**Which biaxial strain in the (001) plane brings the mean nearest-neighbour distance of ZrHfTi2O8 (Cm) to its target value**

We have been determining, by calculation with SevenNet-l3i5 in SevenNet 0.13.0, which biaxial strain in the (001) plane gives ZrHfTi2O8 (Cm) a mean nearest-neighbour distance of 1.9603 Å to within 0.0005 Å. The set of settings we were able to run comprises -2.4, -1.6, -0.8 and 0 % and nothing else.

The search opened with a run at 0 %, which gave 1.9557 Å.

After the first run, made at an extreme of the range, came out too low, the direction of the search was fixed, and the following run at -0.8 % produced 1.9602 Å.

The result matches the target of 1.9603 Å within the tolerance, and with two runs made the search was finished.